We search 14 crystals that contain nitrogen for a band gap of 1.26 eV, within 0.10 eV. Candidates are calculated one by one with r2SCAN in the unnamed code.

As a guide, here is the known mean atomic mass of every candidate.

| candidate | mean atomic mass (u) |
|---|---|
| LaTiO2N (Imma) | 47 |
| TaN (WC type) | 97 |
| BN (NiAs type) | 12 |
| B4As3N (P-43m) | 35 |
| Mn3SbN (Pm-3m) | 60 |
| Ga3AlN4 (Cmc2_1) | 37 |
| LaN (wurtzite) | 76 |
| LuGaN2 (R-3m) | 68 |
| SrTaN2 (P6_3/mmc) | 74 |
| Ca2ZnN2 (I4/mmm) | 35 |
| B3As2N (I-4m2) | 33 |
| TaN (NiAs type) | 97 |
| B2AsN (I-42d) | 28 |
| NH4Br (P-43m) | 16 |

Earlier results on crystals that contain nitrogen show mean atomic mass and band gap moving in opposite directions in most cases. So a higher mean atomic mass points to a smaller band gap.

Starting with SrTaN2, we obtain 0.00 eV. The result falls short of the target, so a lower mean atomic mass is needed. LaTiO2N has 47 u and gives 1.27 eV. That matches the target of 1.26 eV. The search ends here.